How the uniaxial stress of SiO2 (Ima2) depends on strain along [100] under uniaxial stress

The target is a uniaxial stress of 0.28 GPa for SiO2 (Ima2), within 0.04 GPa. I varied the strain along [100] under uniaxial stress and calculated each setting with PET-OMAD-S+D3(BJ) in UPET. The settings available to me are -2.4, -1.2, +1.2 and +2.4 %, and nothing in between.

I started at -1.2 %. That gives -0.09 GPa. Right now the value is too low. Since more stretching needs more tensile stress, I moved to +1.2 %. The value there is 0.25 GPa. That is within the tolerance, so the search stops here.